Calculations with PBE in VASP are used to determine the strain along [010] under uniaxial stress at which AlIn3N4 (C2/m) attains a density of 7.48 g/cm³, to within 0.01 g/cm³. It should be kept in mind that the available settings are restricted to -1, 0, +1 and +2 %, and no calculation can be performed between or beyond them.

The search opens with a run at 0 %, which gives 7.44 g/cm³.

It is known that stretching a crystal usually lowers its density. With the current value too low, this fixes the side on which the search must continue, and the run with -1 % returned 7.48 g/cm³.

With this value inside the tolerance, the search comes to an end.